Search for a specified maximum zone-centre phonon frequency without LO shift in crystals of four elements

This section identifies which of 12 crystals of four elements reaches a maximum zone-centre phonon frequency without LO shift of 782.29 cm⁻¹ to within 20.00 cm⁻¹. Each candidate is calculated in turn with PBEsol in Quantum ESPRESSO 7.5.

Earlier calculations provide the bulk modulus of each candidate, listed as follows.

| candidate | structure | bulk modulus (GPa) |
|---|---|---|
| MgZnCdTe3 | P3m1 | 42 |
| AlGaInP3 | P3m1 | 78 |
| YSc2Al3N6 | C2/m | 210 |
| CsRbTiF6 | P3m1 | 23 |
| Sn2PbSe2S | P-3m1 | 57 |
| Zn2CdHgS4 | R3m | 68 |
| HfGe2SnO8 | Cmmm | 219 |
| Cd4Te2SeS | R3m | 48 |
| LiZnPtSn | F-43m | 110 |
| AlGa2Sb2P | I-4m2 | 61 |
| Ba2ZrTiO6 | P4mm | 151 |
| AlGa2As2P | I-4m2 | 76 |

The choice of candidates follows a trend from earlier results for crystals of four elements: a higher bulk modulus mostly comes with a higher maximum zone-centre phonon frequency without LO shift.

The first candidate is Sn2PbSe2S, with a calculated maximum zone-centre phonon frequency without LO shift of 199.01 cm⁻¹.

The value is too low. We therefore turn to HfGe2SnO8, whose bulk modulus is higher at 219 GPa, and obtain 796.00 cm⁻¹.

This matches the target of 782.29 cm⁻¹, so the search ends with this crystal.